# Density of K2Se (antifluorite) versus pressure: search for a target value

The aim is to find the pressure at which the density of K2Se (antifluorite) reaches 2.51 g/cm³, within 0.02 g/cm³. Calculations with PBEsol in Quantum ESPRESSO are used. Calculations are available only at 0, 1, 2 and 3 GPa.

The first run, at 2 GPa, gives 2.61 g/cm³. As the value is too high and pressure raises the density, the next run uses 1 GPa. The result is 2.50 g/cm³. The result meets the target of 2.51 g/cm³ within tolerance, so the search stops here, after two runs.